At which strain along [001] under uniaxial stress does the density of InCo2Sb (P2_1) reach 9.594 g/cm³, within 0.005 g/cm³? I answer this question with r2SCAN calculations in VASP. The settings at which I am able to carry out runs are -1.5, -0.75, 0, +0.75 and +1.5 %.

The first run, at -1.5 %, gives 9.614 g/cm³. My result is too high at this point. Since stretching a crystal usually lowers its density, the next setting should be -0.75 %. It gives 9.592 g/cm³. This is within the tolerance, so the search ends here.